In this search, the setting that changes is the pressure, and the goal is a lattice parameter a of 2.9896 Å for B2AsN (P-4m2), within 0.0020 Å. All runs use r2SCAN in the unnamed code. Only the following settings can be computed: 0, 2, 4 and 8 GPa.

A first calculation at 8 GPa yields 2.9499 Å. The value so far is too low. Since pressure usually shortens the lattice parameters, the next setting to try is 2 GPa, on the side this points to. It gives 2.9781 Å. Drawing a straight line through the two most recent results points to about -0.4 GPa. We take the closest setting, 0 GPa, and get 2.9883 Å. With this, the target of 2.9896 Å is met within the tolerance, and no further runs are needed.